**Solution: a crystal among crystals of four elements with a set elastic constant C33**

The task is to find, among 12 crystals of four elements, one whose elastic constant C33 is 198.49 GPa to within 10.00 GPa. Each candidate is calculated separately with PET-OMat-S in UPET. From earlier calculations we know the mean nearest-neighbour distance of each candidate. These values are collected below.

| candidate | mean nearest-neighbour distance (Å) |
|---|---|
| Zn2Cd4Se3S3 (P3m1) | 2.5126 |
| Li2TaPO6 (P4/m) | 1.8861 |
| VSnBC (P3m1) | 2.0210 |
| MgCuPCl (P4/mmm) | 2.4364 |
| Be3PbSe2S2 (R3m) | 2.2664 |
| Cu2SnAsP (P4mm) | 2.5250 |
| ZrHfAl3C4 (P-6m2) | 2.1081 |
| Ba2NbFeO6 (P4/mmm) | 2.1797 |
| La2Ga5In5Co (I-4m2) | 2.7796 |
| LiZrSiP (P4/nmm) | 2.5636 |
| AlGaSbP3 (P3m1) | 2.4252 |
| VGaSiC (P3m1) | 2.0224 |

The choice is guided by earlier results for crystals of four elements, in which a larger mean nearest-neighbour distance mostly comes with a lower elastic constant C33.

For the first candidate, VGaSiC, the calculation gives 216.52 GPa. To bring the value down, we pick a crystal whose mean nearest-neighbour distance is larger: ZrHfAl3C4, at 2.1081 Å. The result is 339.34 GPa. This runs against the rule of thumb: ZrHfAl3C4 takes us further from the target. Other factors besides the mean nearest-neighbour distance play a part, so the search goes on. Since the value is too high, we choose MgCuPCl, whose mean nearest-neighbour distance is larger, at 2.4364 Å. Its result is 185.78 GPa. The linear estimate from the last two results is a mean nearest-neighbour distance of about 2.4092 Å. Of the crystals left, AlGaSbP3, at 2.4252 Å, is nearest, and it gives 88.13 GPa. The result for AlGaSbP3 moved away from the target, against the rule of thumb, so the mean nearest-neighbour distance is not all that counts. The search continues. Since the value is too low, we choose Ba2NbFeO6, whose mean nearest-neighbour distance is smaller, at 2.1797 Å. Its result is 195.25 GPa. This is the crystal we were looking for, so the search ends here.